We have been working through 11 crystals of three elements to find one with a minimum direct gap of 0.566 eV, within 0.080 eV, by calculating the minimum direct gap of each candidate in turn with optB86b-vdW in VASP. Before these calculations, the crystal structures had been relaxed with PBEsol.

The following table lists the candidates together with their mean atomic mass, known in advance.

\begin{tabular}{lr}
\hline
candidate & mean atomic mass (u) \\
\hline
Ge2TeS (Cm) & 76.23 \\
Pb4Se3S (P4/mmm) & 137.22 \\
Si2Ge2Sn (Cm) & 64.03 \\
LiAgS2 (Pnnm) & 44.73 \\
LuIn3C3 (P6\_3/mmc) & 79.35 \\
BaCaS2 (R-3m) & 60.38 \\
Pb2TeSe (R-3m) & 155.24 \\
Ge2SiN4 (P2\_1/m) & 32.77 \\
CdSnO3 (C2/m) & 55.82 \\
Rb2SnBr6 (Fm-3m) & 85.45 \\
Hg3Pb2Te5 (I-4m2) & 165.42 \\
\hline
\end{tabular}

Within crystals of three elements, earlier results show the mean atomic mass and the minimum direct gap moving in opposite directions for the most part, with a higher mean atomic mass mostly meaning a smaller minimum direct gap, and this informed the order of the search.

For CdSnO3, the first candidate, the minimum direct gap turned out to be 0.885 eV. With the value above the target, we moved to Ge2TeS, whose mean atomic mass of 76.23 u is higher, and found 0.473 eV. The last two results, joined by a straight line, suggest a mean atomic mass of about 71.62 u. The nearest remaining candidate is Si2Ge2Sn (64.03 u), for which we found 0.537 eV. This brought the search to an end after three runs: Si2Ge2Sn gives 0.537 eV, as close to 0.566 eV as required.